Among 13 films that contain lithium, we want the one that reaches an ionisation energy of 6.39 eV, within 0.10 eV. We compute the ionisation energy with PBE in VASP 6.6.1, one crystal after another.

Earlier calculations tell us the band gap of all the candidates. Let us write them down.

```
candidate         crystal structure    film  band gap (eV)
LiPbIO(010)                    C2/m   8.1 Å           2.72
Li2AgBr3(010)                  C2/m  12.0 Å           2.57
LiGaAsI(11-20)                  R3m   6.2 Å           0.91
Li3AgBrCl3(100)                I4mm   7.8 Å           2.77
LiGaO2(110)                  P4/mmm   4.2 Å           1.20
Li2CrO3(001)                   C2/c   7.0 Å           0.34
Li2HfN2(10-11)                P-3m1   7.5 Å           0.95
LiNO2(110)                     Imm2  13.9 Å           2.05
Li2IrReO6(11-20)                R-3   5.1 Å           0.39
LiGaS2(11-20)                   R3m   9.0 Å           1.92
LiAgF2(110)                   I-42d   3.7 Å           2.92
LiBiO3(11-20)                  R-3c   5.5 Å           0.42
LiP5(100)                    Pna2_1   5.2 Å           0.67
```

Earlier results for films that contain lithium show that those with a larger band gap mostly have a higher ionisation energy. We use that to pick which candidate to try.

1. We begin with Li2AgBr3(010) and get 5.94 eV.
2. That is too low, so we pick a crystal with a larger band gap: LiAgF2(110), at 2.92 eV, which gives 6.39 eV.

We hit the target with LiAgF2(110), at 6.39 eV, after two runs.